Finding the pressure that gives TiTaNbN3 (P3m1) the wanted lattice parameter c

This page tracks a search: what pressure brings the lattice parameter c of TiTaNbN3 (P3m1) to 7.52 Å, to within 0.01 Å? The calculations use PBEsol in Quantum ESPRESSO 7.5. The workflow accepts only 0, 5, 10 and 20 GPa as settings, so the answer has to come from this list.

At 0 GPa, the first calculation yields 7.59 Å.

So far the result is too high. We know that pressure usually shortens the lattice parameters, so the next run uses 10 GPa and gives 7.52 Å.

This lies within the tolerance, so the search stops here after two runs.